The aim is to find, among 9 sheets that contain selenium, a crystal with an ionisation energy of 5.0 eV, accepted within 0.1 eV. Each candidate is calculated separately with PBE+rVV10L, using VASP 6.6.1. Before these calculations, the structures had been relaxed with a different method, PBE+D3(BJ). The following table gives the band gap of the candidates, as obtained in earlier calculations.

| candidate | form | band gap (eV) |
|---|---|---|
| Ga4TeSe3 | 2 layers | 1.196 |
| SnSe2 | 4 layers | 0.555 |
| As2Se3 | single layer | 0.757 |
| GaSe | single layer | 2.007 |
| BiSbTe2Se | 2 layers | 0.419 |
| PtSeS | 3 layers | 0.214 |
| SnSeS | 2 layers | 0.796 |
| WTeSe | 4 layers | 0.599 |
| SrSbSe3 | 2 layers | 1.318 |

Previous results for sheets that contain selenium point to a common trend, in which candidates with a larger band gap mostly have a higher ionisation energy. This trend is used to pick the next candidate.

The search begins with SrSbSe3, which gives 6.0 eV. To bring the value down, the next candidate should have a smaller band gap. The choice is SnSe2, at 0.555 eV, which gives 5.9 eV. Since the value is too high, a candidate with a smaller band gap is chosen next. This is PtSeS, whose band gap is 0.214 eV, and its result is 5.0 eV. This crystal is the one that was looked for, so the search ends here.